**Ionisation energy across films with (110) faces: a search for a target value**

The target is an ionisation energy of 4.42 eV, with a tolerance of 0.06 eV. We compute candidates from 8 films with (110) faces one after the other, using PBE in SIESTA. For each candidate, the mean nearest-neighbour distance is known from earlier calculations. The table lists these values.

| candidate | crystal structure | film | mean nearest-neighbour distance (Å) |
|---|---|---|---|
| SrCaPBr(110) | P4/mmm | 6.1 Å | 2.9729 |
| Na2Ag4Te3(110) | – | 8 Å, Ag at the surface | 2.9267 |
| InBi(110) | zinc blende | 4.8 Å | 2.9444 |
| Na2S(110) | antifluorite | 11.6 Å | 2.8033 |
| AlP(110) | zinc blende | 7.8 Å | 2.3619 |
| GaSb(110) | zinc blende | 8.8 Å | 2.6970 |
| TiSnSe4(110) | Imma | 5.3 Å | 2.5320 |
| CdS(110) | zinc blende | 10.5 Å | 2.5298 |

Among films with (110) faces, a larger mean nearest-neighbour distance has mostly gone together with a lower ionisation energy in earlier results, and the search makes use of this.

Candidate one is SrCaPBr(110), which yields 3.15 eV. This is too low, so we take a crystal with a smaller mean nearest-neighbour distance next: GaSb(110), whose mean nearest-neighbour distance is 2.6970 Å. It gives 4.43 eV. That is within the tolerance, so the search has found its crystal.